At what thickness of a film with (100) faces is the surface energy of TiTaSi4 (Amm2) equal to 2.251 J/m², within 0.010 J/m²? We settle this with PBEsol calculations in VASP. Keep in mind that the runs are limited to 3.5, 5.3, 7.1 and 8.8 Å.

Our first calculation is at 8.8 Å, and it gives 1.995 J/m². We started at the edge of the range and landed too low. From here the search can only go one way, so we try 7.1 Å. This gives 2.011 J/m². Right direction, too small a step. Going on to 5.3 Å gives 2.155 J/m². The direction was right, but we are not there yet. At 3.5 Å, further on, we get 2.246 J/m². This is within the tolerance, and no further runs are needed.